## Finding a set mean nearest-neighbour distance among crystals of space group P2/m that contain molybdenum

Aim: find which of 10 crystals of space group P2/m that contain molybdenum has a mean nearest-neighbour distance of 2.727 Å, within 0.020 Å. The mean nearest-neighbour distance is calculated with PBE in VASP, one candidate at a time.

The mean atomic mass is already known for each candidate:

| candidate | mean atomic mass (u) |
|---|---|
| CoPtMo2Si8 | 55.88 |
| TaW2Mo | 161.15 |
| NbW2MoSi8 | 65.10 |
| TaW2MoSi8 | 72.44 |
| VW2MoSi8 | 61.60 |
| WMo3N4 | 65.96 |
| ScTaMo2 | 104.45 |
| TiTaMo2 | 105.18 |
| TiTaMo4 | 102.10 |
| Nb2Mo2CN3 | 53.97 |

Earlier results for crystals of space group P2/m that contain molybdenum show a trend. Those with a higher mean atomic mass mostly have a larger mean nearest-neighbour distance. This guides the choice of candidates.

1. Run 1 is for VW2MoSi8. It gives 2.582 Å.
2. The last result is too low, so the search moves to a higher mean atomic mass. TaW2MoSi8 (72.44 u) gives 2.631 Å.
3. A linear estimate places the target near a mean atomic mass of 93.68 u. The next candidate is TiTaMo4 (102.10 u), the closest of those remaining, with a result of 2.717 Å.

With 2.717 Å, TiTaMo4 meets the target. The search ends after three runs.